## Surface energy across films that contain tungsten

Among 15 films that contain tungsten, I searched for one with a surface energy of 2.57 J/m², within 0.10 J/m². The calculations used PET-OMat-S in UPET, one candidate per run.

Each candidate's mean nearest-neighbour distance is known from earlier calculations, as follows:

```
candidate,crystal structure,film,mean nearest-neighbour distance (Å)
W4Mo(0001),R-3m,4.6 Å,2.51
TaW(010),Cmme,9.2 Å,2.75
NbW8(100),I4/mmm,9.5 Å,2.66
W3Mo(0001),R-3m,4.6 Å,2.50
VWN2(100),Imm2,4.2 Å,2.03
WSiC2(11-20),R3m,9.3 Å,1.90
Hf2W2N5(010),C2/m,4.3 Å,2.05
AlWMo2N4(010),Cm,7.7 Å,1.92
TiWC2(11-20),R-3m,4.5 Å,2.10
Nb5W2(100),I4/mmm,8.0 Å,2.72
WP(110),I4_1md,6.8 Å,2.38
TaWMo(010),Fmm2,6.9 Å,2.73
IrWO5(010),Amm2,9.8 Å,1.90
TiWPC(11-20),R3m,6.3 Å,2.18
Ni4W(110),I4/m,8.0 Å,2.49
```

Among films that contain tungsten, a larger mean nearest-neighbour distance mostly goes with a higher surface energy. That is what earlier results show. It guided my choice here.

1. TaW(010) came first. Its surface energy is 2.74 J/m².
2. The result is above the target. I moved to a crystal with a smaller mean nearest-neighbour distance, NbW8(100) with 2.66 Å. It comes out at 3.93 J/m².
3. With NbW8(100), the rule of thumb failed. Other factors besides mean nearest-neighbour distance matter here. Next, because the value is too high, comes TiWPC(11-20), whose mean nearest-neighbour distance of 2.18 Å is smaller. Its result is 1.90 J/m².
4. The last two results, on a straight line, reach the target at a mean nearest-neighbour distance near 2.34 Å. Among the candidates left, WP(110) is nearest with 2.38 Å. It comes out at 1.88 J/m².
5. WP(110) took the result further from the target. That shows the mean nearest-neighbour distance is only a rough guide. Since the value is too low, I chose W4Mo(0001), with a mean nearest-neighbour distance of 2.51 Å, which is larger. The result is 3.51 J/m².
6. A straight line through the last two results puts the target at a mean nearest-neighbour distance of about 2.44 Å. Ni4W(110) comes nearest among those left, at 2.49 Å. It gives 2.58 J/m².

That matches the target of 2.57 J/m². The search ends with this crystal, after six runs.